Sought: a crystal among 11 crystals of three elements whose band gap is 0.55 eV, within 0.10 eV. The band gap is obtained with r2SCAN in VASP 6.6.1, for one candidate at a time. Below, the mean atomic mass, already known for every candidate, is listed.

```
candidate,structure,mean atomic mass (u)
GeSnO3,cubic perovskite,48
Ir6Si2Ge,P-6,142
ZrHf7Si8,Pmmm,98
HfTi3O8,Cm,38
ZnSnN2,Pmc2_1,53
Ga2PN,Pmc2_1,46
ZrPbN2,R-3m,82
Mo2SiGe,Cmmm,73
CsSbF6,R-3,46
HfNb2N3,P-3m1,68
TaMoC2,Imm2,75
```

Earlier results for crystals of three elements show that those with a higher mean atomic mass mostly have a smaller band gap. This was used to guide the choice of candidates.

HfTi3O8 is calculated first. A band gap of 2.68 eV is obtained.

Since the value is too high, a candidate with a higher mean atomic mass is chosen. Mo2SiGe (73 u) gives 0.00 eV.

A straight line through the last two results puts the target at a mean atomic mass of about 66 u. Of the remaining candidates, HfNb2N3 comes closest (68 u), and it gives 0.00 eV.

A crystal with a lower mean atomic mass is required, as the last value is too low. ZnSnN2, whose mean atomic mass is 53 u, yields 0.48 eV.

The target of 0.55 eV is matched within the tolerance by this crystal, and the search was closed after four runs.